Pressure as a control parameter for the density of Sb (bcc)

Calculations with PBEsol in VASP are used to locate the pressure at which Sb (bcc) has a density of 8.202 g/cm³, within 0.020 g/cm³. Calculations are available only at 0, 1, 2 and 4 GPa.

The search starts at 0 GPa, where the result is 7.804 g/cm³. So far the value is too low. It is known that pressure raises the density. The next run accordingly used 1 GPa and obtained 7.908 g/cm³. A straight line through the previous two results crosses the target at about 3.8 GPa. Taking the nearest available setting, 4 GPa, yields 8.200 g/cm³. The result is close enough to 8.202 g/cm³ to lie within the tolerance, so the search stops here.

The table that follows gives each run from the preceding description in chronological order.

| pressure (GPa) | density (g/cm³) |
|---|---|
| 0 | 7.804 |
| 1 | 7.908 |
| 4 | 8.200 |